### Matching a target mean nearest-neighbour distance within a set of crystals of space group Pm

Here the aim was a mean nearest-neighbour distance of 2.42 Å, within 0.04 Å, among 13 crystals of space group Pm. Each candidate was calculated in turn at the PET-MAD-S 1.6+D3(BJ) level in UPET 0.3.1.

The mean atomic mass of each candidate is already known and listed below.

| candidate | mean atomic mass (u) |
|---|---|
| ZrHfSeS3 | 74.14 |
| Mo4SeS7 | 57.27 |
| MgZn2CdS4 | 49.46 |
| In2Sb2SeS | 97.37 |
| MoSeS | 68.99 |
| Mg3Zn2CdO6 | 34.34 |
| BiSb3Te2Se4 | 114.53 |
| Hf2Si3GeN8 | 44.71 |
| Si3Ge3N8 | 29.59 |
| Si4GeSnN8 | 29.70 |
| Bi2SbAsTe5Se | 133.16 |
| Zn8SeS7 | 51.65 |
| Ta3NbO10 | 56.84 |

Earlier results for crystals of space group Pm show that those with a higher mean atomic mass mostly have a larger mean nearest-neighbour distance, and this trend guided the choice of candidates.

With Mg3Zn2CdO6 as the first candidate, the mean nearest-neighbour distance is 1.98 Å. Next, MoSeS was chosen for its higher mean atomic mass of 68.99 u, since the previous value was too low. It yields 2.45 Å. The search among crystals stopped here, with the sought crystal identified after two runs.